The search ran over 10 crystals that contain calcium, looking for a mean nearest-neighbour distance of 2.566 Å within 0.030 Å. Candidates were calculated one after another with WC in GPAW.

What we knew going in was the mean atomic mass of each candidate, shown below.

<table>
<tr><th>candidate</th><th>mean atomic mass (u)</th></tr>
<tr><td>CaIn2Te4 (I-4)</td><td>111.4</td></tr>
<tr><td>Ca4Cl5F3 (P-43m)</td><td>32.9</td></tr>
<tr><td>CaNiO2 (P4/mmm)</td><td>32.7</td></tr>
<tr><td>CaBi3 (Cu3Au type)</td><td>166.8</td></tr>
<tr><td>CaI2 (rutile)</td><td>98.0</td></tr>
<tr><td>CaHfS3 (R32)</td><td>62.9</td></tr>
<tr><td>CaAlInTe2S2 (C2)</td><td>71.6</td></tr>
<tr><td>CaIn2As2 (P6_3/mmc)</td><td>83.9</td></tr>
<tr><td>Ca3SeS2 (P-3m1)</td><td>43.9</td></tr>
<tr><td>Ca2MgS3 (P-3m1)</td><td>33.4</td></tr>
</table>

Among crystals that contain calcium, earlier results showed a higher mean atomic mass mostly going with a larger mean nearest-neighbour distance, and that guided which candidate we picked. We started with CaBi3, which gave 3.480 Å. The value was too high. Next came CaHfS3, a crystal with a lower mean atomic mass (62.9 u), and it gave 2.576 Å. This was the crystal we wanted, so we stopped there.